This search covers 11 crystals of space group R3. The target band gap is 2.32 eV, within 0.20 eV. Candidates are calculated one after the other with MS2 in GPAW. The structures used here come from a relaxation with PBEsol. That step came first.

The mean atomic mass is already known for each candidate:

| candidate | mean atomic mass (u) |
|---|---|
| MgZnGe2O6 | 33.1 |
| LuAlGa2O6 | 43.7 |
| ZnCdSn2O6 | 51.1 |
| ScIn3O6 | 48.5 |
| ZrCdAu6Se6 | 132.8 |
| Co4Si3Ge | 49.1 |
| ScInO3 | 41.6 |
| LuAl3O6 | 35.2 |
| Lu2AlGaO6 | 54.3 |
| LiTa2AgO6 | 57.3 |
| Co4SbAs3S4 | 59.2 |

Earlier results for crystals of space group R3 show a trend. Those with a higher mean atomic mass mostly have a smaller band gap. This guides the choice of candidates.

1. The first candidate, ScInO3, gives 3.31 eV.
2. The last result is too high, so the search moves to a higher mean atomic mass. Co4SbAs3S4 (59.2 u) gives 1.14 eV.
3. A linear estimate places the target near a mean atomic mass of 49.6 u. The next candidate is Co4Si3Ge (49.1 u), the closest of those remaining, with a result of 0.00 eV.
4. The result for Co4Si3Ge moved away from the target. This goes against the rule of thumb. So the mean atomic mass is not all that counts. The search goes on. To raise the value, we try LuAlGa2O6, with a mean atomic mass of 43.7 u, which is lower. It returns 3.69 eV.
5. Above the target. Next candidate: ScIn3O6, with a higher mean atomic mass of 48.5 u. Result: 2.40 eV.

It meets the target of 2.32 eV within the tolerance. The search stops after five runs.